Identifying a crystal with a required maximum lasting d-shell moment among crystals that contain oxygen

We sought, among 10 crystals that contain oxygen, a crystal with a maximum lasting d-shell moment of 1.80 μB, within 0.09 μB. The maximum lasting d-shell moment was calculated for one candidate at a time with PBEsol+DMFT in w2dynamics. Prior to these calculations, the geometries were optimised with HSE06. DMFT describes the paramagnet at 600 K.

The table below gives the maximum instantaneous d-shell moment of each candidate, taken from earlier calculations.

| candidate | structure | max. instantaneous moment of a d shell (μB) |
|---|---|---|
| BaCaAlRuO6 | F-43m | 2.602 |
| TiZnO3 | R3c | 1.169 |
| Ag4WMoO8 | F-43m | 1.567 |
| Ba2LuRuO6 | Fm-3m | 2.664 |
| SrNiO3 | P6_3mc | 1.175 |
| MgMnW2O8 | P2 | 4.818 |
| NiPbO2 | Cmcm | 1.863 |
| MgNiO3 | R-3 | 1.174 |
| MgVO3 | Cmcm | 1.585 |
| V2Zn2O7 | C2/m | 1.468 |

Earlier results for crystals that contain oxygen show that those with a larger maximum instantaneous d-shell moment mostly have a larger maximum lasting d-shell moment, and this trend was used to guide the choice of candidates.

1. We began with MgVO3, obtaining a maximum lasting d-shell moment of 1.01 μB.
2. This is too low, so a crystal with a larger maximum instantaneous d-shell moment was chosen next: NiPbO2, with a maximum instantaneous d-shell moment of 1.863 μB. It gives 1.78 μB.

Its value matches the target of 1.80 μB within the tolerance, so this is the crystal being looked for.